In this example we had 13 crystals of space group P-62m and wanted to find one with an elastic constant C11 of 214.43 GPa, within 10.00 GPa. We calculated the elastic constant C11 with PBEsol in the unnamed plane-wave code, one candidate at a time.

We began by looking up the volume per atom of each candidate, which earlier calculations had already provided. These values are collected here.

| candidate | volume per atom (Å³) |
|---|---|
| HfMoSi | 16.1 |
| ThNa2F6 | 13.1 |
| NbMoSi | 15.1 |
| TiNbGe | 16.1 |
| CaLiP | 18.8 |
| ZrTiGe | 17.6 |
| Zr3Al3NiCu2 | 16.0 |
| SrLiP | 21.7 |
| HfAgSn | 20.1 |
| Zr3Al3PdIr2 | 17.1 |
| W6Si2Ge | 14.7 |
| BaLiP | 24.8 |
| Zr3Al3Cu2Rh | 16.5 |

Our choice was guided by earlier results for crystals of space group P-62m. In those, a larger volume per atom had mostly come with a lower elastic constant C11.

We began with HfMoSi and obtained an elastic constant C11 of 321.54 GPa. This was too high, so next we chose a crystal with a larger volume per atom: HfAgSn, whose volume per atom is 20.1 Å³. It gave 151.48 GPa. A straight line through the last two results put the target at a volume per atom of about 18.6 Å³. Of the candidates left, CaLiP came nearest (18.8 Å³), and it gave 97.07 GPa. The calculation for CaLiP moved away from the target. This went against the rule of thumb, so the volume per atom did not tell the whole story. The search continued. We were below the target. Following the rule of thumb, we tried Zr3Al3Cu2Rh, whose volume per atom of 16.5 Å³ is smaller. The result was 219.99 GPa. The value lay within the tolerance, so this crystal was the one, and the search was complete after four runs.